## Which strain along [11-20] under uniaxial stress brings BiSbTe3 (R3m) to the wanted density

You wanted to know at which strain along [11-20] under uniaxial stress BiSbTe3 (R3m) has a density of 7.304 g/cm³, to within 0.005 g/cm³. I ran SevenNet-0+D3(BJ) in SevenNet 0.13.0 at several settings to find out. The setup allows runs at -4.5, -3, -1.5 and 0 %, but not at any other setting.

The first run, at -3 %, gave 7.365 g/cm³. With the current value too high, and given that stretching a crystal usually lowers its density, the sensible next step was 0 %. It produced 7.305 g/cm³. Since that falls inside the tolerance, no further runs were needed. In total it took two runs.